PET-MAD-S 1.6 calculations in UPET, one candidate at a time, are used to find which of 10 films with (11-20) faces reaches a surface energy of 1.055 J/m² within 0.060 J/m².

From earlier calculations, the candidates have the following mean nearest-neighbour distances:

| candidate | crystal structure | film | mean nearest-neighbour distance (Å) |
|---|---|---|---|
| CdPbTeSe(11-20) | R3m | 6.5 Å | 2.75 |
| LiNbO3(11-20) | R3c | 5.2 Å | 1.85 |
| HgCdTe2(11-20) | R3m | 7.1 Å | 2.79 |
| Al3Ga2SbAs4(11-20) | R3m | 4.1 Å | 2.42 |
| NbSbF(11-20) | R3m | 7.6 Å | 2.35 |
| NbMoN2(11-20) | P-6m2 | 4.4 Å | 2.02 |
| Al2Ga2C3(11-20) | R-3m | 6.7 Å | 1.96 |
| GaInAsN(11-20) | R3m | 5.4 Å | 2.14 |
| AlGa2SbAs2(11-20) | P3m1 | 4.1 Å | 2.44 |
| BaSi2(11-20) | P6/mmm | 8.2 Å | 2.74 |

Guided by earlier results, in which films with (11-20) faces with a larger mean nearest-neighbour distance mostly show a lower surface energy, the search proceeds accordingly.

1. The calculation begins with HgCdTe2(11-20) and yields 0.262 J/m².
2. The value is too low. Al3Ga2SbAs4(11-20), with a smaller mean nearest-neighbour distance (2.42 Å), gives 0.590 J/m².
3. From a straight line through the last two points, the target lies at a mean nearest-neighbour distance near 1.90 Å. We calculate LiNbO3(11-20) (1.85 Å) and obtain 1.042 J/m².

With this result, the crystal matching 1.055 J/m² is found.